### On the biaxial strain in the (001) plane at which GdRu2 (cubic Laves) attains a prescribed in-plane stress

Calculations with VASP, using LDA, are employed to determine the biaxial strain in the (001) plane at which the in-plane stress of GdRu2 (cubic Laves) equals 2.434 GPa to within 0.200 GPa. Calculations are, however, available only at -2.4, -1.2, +1.2 and +2.4 %, so the answer must be drawn from these settings alone.

Starting at -1.2 %, one obtains -1.153 GPa. +1.2 % is the setting taken next. The reasoning is straightforward: the value is at present too low, and more stretching needs more tensile stress. At +1.2 % the calculation gives 1.154 GPa.

A straight line through the last two runs reaches the target at about +2.5 %. The nearest available setting is +2.4 %, which gives 2.327 GPa. This falls within the tolerance, and the search concludes after three runs.